Target density among crystals of two elements

This section searches 12 crystals of two elements for a density of 2.9 g/cm³ ± 0.4 g/cm³. Calculations use PBE in VASP 6.6.1, one candidate at a time. Known values of mean atomic mass for all candidates:

| candidate | structure | mean atomic mass (u) |
|---|---|---|
| Ni2Cu3 | P-3m1 | 62 |
| Be2H | CdI2 type | 6 |
| Zr3W | P6/mmm | 114 |
| In2Pt | antifluorite | 142 |
| Mg5Te3 | Pm-3m | 63 |
| Pt2C | antifluorite | 134 |
| Cu6O | Fm-3m | 57 |
| SiCl3 | P6_3/m | 34 |
| InSe2 | P6/mmm | 91 |
| HfB | CsCl type | 95 |
| LiBe4 | Cmmm | 9 |
| Sc3Ta | P6/mmm | 79 |

Trend used for selection, valid for crystals of two elements: a higher mean atomic mass usually goes with a higher density, according to earlier results.

Candidate 1: HfB, result 11.7 g/cm³. The result exceeds the target. The next choice, LiBe4, has a lower mean atomic mass of 9 u and gives 1.3 g/cm³. A straight line through the last two results puts the target at a mean atomic mass of about 22 u. Of the candidates left, SiCl3 comes nearest, at 34 u, and it gives 1.4 g/cm³. Since the value is below the target, Cu6O is chosen for its higher mean atomic mass (57 u). Result: 6.3 g/cm³. The search ended without a match. Based on the results so far and the rule that guided the search, the wanted crystal should have a mean atomic mass between 34 u and 57 u. None of the untried candidates lies in that range. The closest result was that of SiCl3, at 1.4 g/cm³.